Target: band gap of 1.9 eV (tolerance 0.1 eV). Candidates: 9 films that contain boron. Method: PBEsol, VASP, one candidate per run. Table: mean nearest-neighbour distance per candidate, from earlier calculations.

```
candidate         crystal structure                    film  mean nearest-neighbour distance (Å)
Pd3B(001)                      Pnma                  12.1 Å                                2.106
B3SbAs2(11-20)                 P3m1                   3.5 Å                                2.012
AlBN2(11-20)                   P3m1                   5.7 Å                                1.547
LaB6(111)                     Pm-3m                   4.8 Å                                1.809
AlMoB(001)                     Cmcm                   7.7 Å                                2.141
In2B2SbP3(11-20)                  –  7 Å, Sb at the surface                                2.128
BSi2As(110)                   I-42d                   5.4 Å                                2.041
Ni2B(101)                    I4/mcm                   8.0 Å                                2.036
Fe4B3(001)                     C2/c                   7.4 Å                                1.919
```

Among films that contain boron, a larger mean nearest-neighbour distance has mostly gone with a smaller band gap in earlier results, and the search uses this.

1. The search starts with Pd3B(001), which gives 0.0 eV.
2. The value is too low. AlBN2(11-20), whose mean nearest-neighbour distance is smaller at 1.547 Å, is calculated next and gives 2.3 eV.
3. Too high. Next candidate with a larger mean nearest-neighbour distance: LaB6(111) (1.809 Å), result 0.2 eV.

Status: no match. Expected mean nearest-neighbour distance range, from the results so far and the search rule: 1.547 Å to 1.809 Å. Untried candidates in that range: none. Closest result: AlBN2(11-20), with 2.3 eV.